## Matching the mean nearest-neighbour distance to a target across crystals of space group P4/mmm that contain tellurium

Task: among 10 crystals of space group P4/mmm that contain tellurium, find one with a mean nearest-neighbour distance of 3.02 Å ± 0.04 Å. Each candidate is calculated separately with PET-MAD-S 1.6 in UPET. The mean atomic mass of each candidate is already known:

| candidate | mean atomic mass (u) |
|---|---|
| GeSnTeS | 87.75 |
| Al2TeSe | 65.13 |
| CdGe3Te2S2 | 81.20 |
| HgSnPb2Te4 | 155.51 |
| MoTe2O9 | 41.26 |
| CdSn3Te4 | 122.37 |
| Li5GaTeN2 | 28.89 |
| Cd2TeSe | 107.85 |
| ZnSnTe2 | 109.82 |
| Ge2TeSe | 87.96 |

Earlier results for crystals of space group P4/mmm that contain tellurium show that those with a higher mean atomic mass mostly have a larger mean nearest-neighbour distance. This guides the choice of candidates. The first candidate is Ge2TeSe, with a mean nearest-neighbour distance of 2.91 Å. Too low, so next comes a crystal with a higher mean atomic mass: Cd2TeSe, at 107.85 u. It gives 2.95 Å. The linear estimate is a mean atomic mass of about 142.66 u. Of the remaining candidates, HgSnPb2Te4 comes closest with 155.51 u, and it gives 3.18 Å. A straight line through the last two results gives a target mean atomic mass of about 122.36 u. CdSn3Te4, at 122.37 u, is the closest one left and yields 3.11 Å. Since that is too high, ZnSnTe2, with a lower mean atomic mass of 109.82 u, is next. Result: 3.03 Å. This crystal matches the target value 3.02 Å, so the search stops after five runs.